### A crystal with a given mean nearest-neighbour distance among crystals that contain indium

We look among 15 crystals that contain indium for a mean nearest-neighbour distance of 2.40 Å within 0.05 Å, calculating one candidate after another with PBE in GPAW.

The table gives the known mean atomic mass for every candidate.

```
candidate,structure,mean atomic mass (u)
ZnInAg6,P4/mmm,103.43
In2BAs3,P3m1,77.54
InBr,CsCl type,97.36
LiIn2Ru,Heusler,84.41
Al2GaInN4,Cm,36.82
InGeB4,Pmmm,38.45
GaInAs2,P-4m2,83.60
NaSrIn3P4,P-43m,64.33
In4Se2SI,Cm,97.02
Mn6AlIn,Pm-3,58.93
InPb3,Fm-3m,184.10
InB2Sb3,Imm2,83.62
GaIn2SbAs2,Imm2,95.16
In2Se3,Imm2,93.31
In2O3,R-3,55.53
```

Earlier results for crystals that contain indium show that those with a higher mean atomic mass mostly have a larger mean nearest-neighbour distance. This guides the choice.

In2Se3 comes first and yields 2.59 Å. The result is too high. In2BAs3, with the lower mean atomic mass of 77.54 u, follows and gives 2.39 Å. The result meets 2.40 Å within the tolerance, and this crystal is the one looked for.